We're looking among 12 crystals that contain antimony for one with a phonon-limited electron mobility at 300 K of 395 cm²/(V s), to within 30 cm²/(V s). We work through them one by one, using PBEsol in Quantum ESPRESSO 7.5. The mobility also draws on other calculations: HSE06 bands from VASP, and GGA electron–phonon couplings from Quantum ESPRESSO.

For each candidate, the band gap is already known from earlier calculations, as shown in the table.

| candidate | structure | band gap (eV) |
|---|---|---|
| Sr3SbN | Pm-3m | 0.187 |
| AlSb | zinc blende | 1.141 |
| BSb | zinc blende | 0.664 |
| Ca3Sb2 | P-3m1 | 0.344 |
| Ca3SbN | Pm-3m | 0.332 |
| B2SbP | R3m | 0.292 |
| InBSbP | R3m | 0.391 |
| NaSbSe2 | R-3m | 0.584 |
| NaSbN2 | R-3m | 1.578 |
| Al2SbAs | P-4m2 | 0.640 |
| AlBSbP | P3m1 | 0.599 |
| B3SbAs2 | P3m1 | 0.625 |

Earlier results for crystals that contain antimony show that those with a larger band gap mostly have a higher phonon-limited electron mobility at 300 K. We can use that to guide the choice. We start with NaSbSe2, and its phonon-limited electron mobility at 300 K comes out at 184 cm²/(V s). Since the result is below the target, we pick BSb with its larger band gap of 0.664 eV. That gives 377 cm²/(V s). So this is the crystal we were looking for.